In this exercise, the effective electron mass of 9 crystals of space group Pm is calculated one candidate at a time, using PW91 in SIESTA, until one comes within 0.020 mₑ of 0.388 mₑ.

The following table gives the band gap for each candidate, as found in earlier calculations.

```
candidate      band gap (eV)
ZnHgS2O8               2.391
Cs2SnPbBr3Cl3          1.331
BaCaTi2O6              2.192
Al2GaSb2As             0.337
ZnHgSeSO8              1.612
ZnCdHg2S4              0.449
ZnHgSe2O8              1.166
KScHfSnO6              2.367
Ga5In3N8               0.630
```

Earlier results for crystals of space group Pm show that those with a larger band gap mostly have a larger effective electron mass, and we use this to guide the choice.

1. Our first candidate, BaCaTi2O6, gives 0.752 mₑ.
2. Too high. A smaller band gap should help, so ZnHgSe2O8 is next, with a band gap of 1.166 eV. It gives 0.292 mₑ.
3. A straight line through the last two results puts the target at a band gap of about 1.380 eV. Of the remaining candidates, Cs2SnPbBr3Cl3 comes nearest (1.331 eV), and it gives 0.213 mₑ.
4. Against expectation, the result for Cs2SnPbBr3Cl3 is further from the target. This shows that the band gap alone does not determine the outcome. We continue the search. Since the value is too low, we try ZnHgSeSO8, whose band gap is larger at 1.612 eV. The result is 0.377 mₑ.

This is the crystal we were looking for, so the search stops here.